The volume per atom of TaAlO4 (C2/m) should come to 11.889 Å³, within 0.004 Å³. I searched for the strain along [010] under uniaxial stress that does this, using PET-OMat-S+D3(BJ) in UPET. We can only run it at -1.5, -1, -0.5 and 0 %.

The starting point was 0 %, which gave 11.916 Å³.

The value is too high. From physics, stretching a crystal usually gives it more volume. So the next run uses -0.5 %. The result is 11.887 Å³.

This lies within the tolerance of the target. The search took two runs.

Interpolating between runs, exactly 11.889 Å³ would be reached at about -0.466 %.